The target was a Young's modulus of 301 GPa, within 20 GPa. The candidates were 12 crystals of space group P-6m2. I calculated one at a time, with PBE in VASP 6.6.1.

Earlier calculations give the volume per atom for each candidate:

```
candidate,volume per atom (Å³)
Ta2AsP,16.754
Y2Te2Se,36.094
Al2InCuO4,11.207
Y2Te2S,34.181
Y2Te2O,27.919
RhRu3,13.834
ScV2BrN2,13.190
Sc4GaIn,21.978
Ca3ZnO4,15.658
Nb3CN2,11.120
CsBa2AsBr2,42.569
AlGaIn2S6,21.446
```

For crystals of space group P-6m2, earlier results show a clear trend. A larger volume per atom usually means a lower Young's modulus. So I picked candidates with that in mind. I started with Y2Te2O, which gave 56 GPa. That is too low, so I picked a crystal with a smaller volume per atom: Nb3CN2, at 11.120 Å³. It gave 455 GPa. A straight line through the two latest results hits the target at a volume per atom of about 17.604 Å³. The best match left is Ta2AsP, at 16.754 Å³, and it gave 289 GPa. This one fits, so I stopped here.